Among 8 crystals of space group I4_1/amd, the goal is a band gap of 3.579 eV, within 0.090 eV. Candidates are calculated individually with LDA using GPAW 26.7.0. The atomic positions and cell shapes were taken from a prior PBE relaxation. For each candidate, the known mean atomic mass is given in the following table.

| candidate | mean atomic mass (u) |
|---|---|
| MgZnF4 | 28 |
| ZnHgF4 | 57 |
| CaCu2O2 | 40 |
| YAsO4 | 38 |
| ScAsO4 | 31 |
| BaCu2O2 | 59 |
| NiCu | 61 |
| SrCu2O2 | 49 |

In crystals of space group I4_1/amd, the mean atomic mass and band gap have tended to move in opposite directions in earlier results: a higher mean atomic mass mostly means a smaller band gap. That guides the search.

1. For the first calculation I took MgZnF4. The result is 4.081 eV.
2. That is too high, so the next candidate should have a higher mean atomic mass: YAsO4, with 38 u. It gives 3.557 eV.

That is within tolerance, so this crystal is the answer to the search.